**Adjusting biaxial strain in the (001) plane to reach a chosen band gap in AlGaIn4Se3S3 (Cm)**

The question is at which biaxial strain in the (001) plane the band gap of AlGaIn4Se3S3 (Cm) comes to 1.45 eV, within 0.02 eV. The runs use PBE+D3(BJ) in VASP. The choice of setting is limited to -2, -1, 0, +1 and +2 %.

The search starts at 0 %. The result is 1.33 eV.

Below the target. One point gives no direction. Second run at −1 %: 1.44 eV.

The target 1.45 eV is met within the tolerance. The search ends here.